Finding the strain along [100] under uniaxial stress at which WMo3O12 (Pm) reaches a target band gap

At which strain along [100] under uniaxial stress does the band gap of WMo3O12 (Pm) come to 1.63 eV, within 0.03 eV? This is determined with rVV10 in VASP. Computations were restricted to -1, 0, +1 and +2 %.

The calculation at 0 % comes first and gives 1.43 eV. The result is below the target. To find the direction, a second run is made at +2 %, which gives 1.80 eV. A straight line through the last two runs reaches the target at about +1.1 %. The nearest available setting, +1 %, gives 1.62 eV. The result matches the target of 1.63 eV within tolerance, and no further runs are needed.